# Finding the biaxial strain in the (001) plane that gave CaNb2O6 (Pbcn) a set density

The question was at which biaxial strain in the (001) plane the density of CaNb2O6 (Pbcn) came to 4.76 g/cm³, within 0.01 g/cm³. This was answered by PET-MAD-S 1.6+D3(BJ) calculations in UPET 0.3.1. The runs were limited to -0.75, 0, +0.75 and +1.5 %. No other settings were possible.

Started at 0 %. Result: 4.81 g/cm³.

So far the result was too high. It is known that stretching a crystal usually lowers its density. On that basis +0.75 % was chosen next. It gave 4.76 g/cm³.

That met the target within the tolerance. The search was closed after two runs.